Target for TiTaNb4N6 (P3m1): mean nearest-neighbour distance of 2.20 Å, tolerance 0.01 Å. The setting varied is shear strain between [0001] and [1-100]. Calculations use PBE in VASP 6.6.1. We can compute at 0, +2.25, +4.5 and +6.75 %, and at no setting in between.

Starting at 0 %: 2.22 Å. Too high on the first run, which already used an extreme setting. The search can only continue on the opposite side. +4.5 % gives 2.17 Å. Straight-line estimate: +1.8 %. Next run at +2.25 %, the nearest available, returns 2.20 Å. The target is met within tolerance after three runs. No further runs.